# Target density among crystals that contain sulfur

This page records a search among 9 crystals that contain sulfur for a density of 5.905 g/cm³, with a tolerance of 0.100 g/cm³. Each candidate is calculated in turn with PET-OMat-S in UPET.

For every candidate, the mean atomic mass is known in advance and is listed below.

```
candidate             mean atomic mass (u)
Ga2Cu2SeS3 (C2)                      55.21
Zn4SeS3 (Cmmm)                       54.58
BeS2 (Cccm)                          24.38
Sc3BePS4 (P-43m)                     33.68
Ga2SiS (I-42d)                       49.90
Pb3SeS2 (C2/m)                      127.45
Mg3Zn3TeSe3S2 (P31m)                 58.14
CaGa2S4 (Cccm)                       43.97
Cd12TeSe9S2 (Cm)                     93.81
```

Earlier results for crystals that contain sulfur show that those with a higher mean atomic mass mostly have a higher density, which guides the choice. We start with Sc3BePS4, which gives 2.811 g/cm³. Since the value is too low, a crystal with a higher mean atomic mass comes next. That is Cd12TeSe9S2, at 93.81 u, and it yields 5.240 g/cm³. The result is too low. Choosing a higher mean atomic mass, we take Pb3SeS2, whose mean atomic mass is 127.45 u, and get 7.548 g/cm³. Across three runs, nothing turned up. The results and the search rule together point to a mean atomic mass somewhere between 93.81 u and 127.45 u, and no remaining candidate has a value there. Of those calculated, Cd12TeSe9S2 came closest, with 5.240 g/cm³.